Determination of the biaxial strain in its plane required for a target film height in BiSbSe3 (single layer)

The biaxial strain in its plane at which the film height of BiSbSe3 (single layer) reaches 6.736 Å, within 0.020 Å, was determined from PBEsol calculations performed with VASP. The available settings are restricted to 0, +1.2, +2.4 and +4.8 %.

A value of 6.917 Å resulted from the initial run at 0 %.
The first run sat at the edge of the available settings and exceeded the target. The search therefore moved inward to +1.2 %, where the result was 6.828 Å.
From a straight line through the two most recent points, the target is expected at about +2.4 %. The run at +2.4 %, the nearest available setting, yielded 6.739 Å.
With this value, the target is reproduced within the tolerance, and the search was terminated.